Value of biaxial strain in the (100) plane giving a required strain normal to the plane for HfPtSe4 (P2/m)

Which biaxial strain in the (100) plane gives HfPtSe4 (P2/m) a strain normal to the plane of -1.5 %, within 0.1 %? This is determined with PBE+D3(BJ) in VASP 6.6.1. No settings other than -1.6, -0.8, +0.8 and +1.6 % are available for runs.

The first run, at -0.8 %, gives 0.7 %. The value so far is too high. Since a crystal that is stretched in a plane usually gets thinner across it, the next run uses +1.6 %, which gives -1.5 %. That is close enough to the target, so the search stops here.